**Tuning the density of SiCO4 (P2) by biaxial strain in the (010) plane**

The aim was to find the biaxial strain in the (010) plane at which the density of SiCO4 (P2) came to 2.947 g/cm³, within 0.010 g/cm³. The runs used CHGNet 0.3.0 in the chgnet package. Only a fixed set of settings was available for the simulations: -3.6, -2.4, -1.2 and 0 %.

The search began at 0 %, which gave 2.883 g/cm³.

The value so far was too low. Since stretching a crystal usually lowers its density, the next run used -1.2 %, which gave 2.926 g/cm³.

Since the last step had not gone far enough, a run at -2.4 % followed. It gave 2.974 g/cm³.

The search ended without a match. Between -2.4 % and -1.2 %, adjacent in the list of settings, the result passed through 2.947 g/cm³, but neither run was close enough. The nearer result belonged to -1.2 %, at 2.926 g/cm³. Drawing a straight line between the two suggested the target would be reached at roughly -1.7 %.